This page records a search for the thickness of a film with (10-10) faces that brings the electron affinity of ZnTe (wurtzite) to 3.475 eV (tolerance 0.020 eV), using PBE+D3(BJ) as implemented in VASP. Structural relaxation was carried out beforehand with PBEsol, and the resulting structures were used without further change. The available settings are limited to 3.7, 7.4, 11.1 and 14.8 Å.

At 3.7 Å, the initial calculation yields 3.097 eV. With the first run at the outermost setting and its value too low, only settings on the opposite side are left to consider. The next run, at 11.1 Å, gives 3.397 eV. The last step went in the right direction but not far enough, so the next run is at 14.8 Å, which gives 3.471 eV. As this lies within the tolerance around the target value, 3.475 eV, the search stops here after three runs.